Which of 12 crystals of 5 elements has a formation energy of -2.9550 eV/atom, to within 0.1000 eV/atom? Each candidate is calculated in turn with PBEsol in VASP 6.6.1.

Each candidate's volume per atom is already known from earlier work and is given in the table below.

| candidate | structure | volume per atom (Å³) |
|---|---|---|
| K8ZnHgAs2P2 | Pm | 35.29 |
| KBaNbSnO6 | F-43m | 13.36 |
| Cs2GeSnBr3Cl3 | Pmmm | 33.22 |
| ZrHfSiSnO8 | Pmmm | 11.40 |
| Zn2Cd2Hg2Se3S3 | Pm | 24.74 |
| Ga3B2SbAs3N3 | P31m | 14.70 |
| YScAlInO6 | R3 | 11.38 |
| Sc6Al3GaIn2N12 | P-1 | 10.61 |
| Mg2Ge2Te3Se2S | Cm | 25.30 |
| Zr2HfTiSi4Ge4 | C2 | 16.26 |
| SrCaHfTaO6 | I-4 | 12.84 |
| MgZnCd2S2O2 | Amm2 | 18.84 |

Candidates are picked using a trend seen in earlier results for crystals of 5 elements, where a larger volume per atom mostly goes with a higher formation energy. First, Ga3B2SbAs3N3 is calculated: 0.0066 eV/atom. Too high, so YScAlInO6 is chosen next for its smaller volume per atom of 11.38 Å³. Its result is -2.9895 eV/atom. This is the crystal that matches -2.9550 eV/atom, so the search finishes here.